Which strain along [001] under uniaxial stress brings the maximum zone-centre phonon frequency without LO shift of HfPtS4 (P2/m) to 343.28 cm⁻¹, within 0.40 cm⁻¹? MACE-MPA-0+D3(BJ) calculations in MACE are made at several settings to find out. Runs are available only at -4.5, -3, -1.5 and 0 %.

The first run, at 0 %, gives 340.39 cm⁻¹.

With the extreme setting, the first result was too low. The search therefore continued on the one remaining side with -3 %, which gave 346.06 cm⁻¹.

A linear estimate from the last two results puts the target near -1.5 %. The closest setting is -1.5 %, which gives 343.38 cm⁻¹.

This meets the target of 343.28 cm⁻¹ within the tolerance, and the search stops after three runs.